Which of 8 crystals of space group P2_1/c has an effective hole mass of 1.898 mₑ, within 0.070 mₑ? Candidates are calculated one at a time with LDA in VASP.

Earlier calculations provide the minimum direct gap for all candidates, as listed below.

```
candidate  minimum direct gap (eV)
SiSe2O6                        4.2
SrLa2HfO6                      4.5
SiTe2O6                        3.6
CaLa2HfO6                      4.4
Ba3Sn2As4                      0.7
SrSnS2                         1.2
ZrHfO4                         3.7
SiS2O6                         5.2
```

The choice was guided by earlier results for crystals of space group P2_1/c, in which a larger minimum direct gap mostly comes with a larger effective hole mass.

For the first candidate, CaLa2HfO6, the result is 2.694 mₑ.

The value exceeds the target. Next is SiTe2O6, whose minimum direct gap is smaller, at 3.6 eV. The result is 1.566 mₑ.

A straight line through the last two results puts the target at a minimum direct gap of about 3.8 eV. Of the candidates left, ZrHfO4 comes nearest, with 3.7 eV, and it gives 1.892 mₑ.

The result matches the target of 1.898 mₑ, so this is the crystal sought. The search took three runs.